### Finding the pressure that gives K2Te (antifluorite) a chosen density

We want to find the pressure at which K2Te (antifluorite) has a density of 2.84 g/cm³, within 0.03 g/cm³. To find it, we use calculations with PBEsol, carried out in Quantum ESPRESSO. Calculations are available only at the following settings: 0, 1.5, 3 and 4.5 GPa.

Our starting point is 0 GPa, which gives 2.59 g/cm³. The value so far is too low. Since pressure raises the density, the next setting should lie on the side this indicates, so we try 3 GPa. It gives 3.01 g/cm³. If we draw a straight line through the last two results, it meets the target near 1.8 GPa. We run at 1.5 GPa, the closest setting available, and obtain 2.82 g/cm³. This lies close enough to the target, and we stop here.

The table below lists all of these runs in the order in which they were made.

```json
[
  {"pressure (GPa)": 0, "density (g/cm³)": 2.59},
  {"pressure (GPa)": 3, "density (g/cm³)": 3.01},
  {"pressure (GPa)": 1.5, "density (g/cm³)": 2.82}
]
```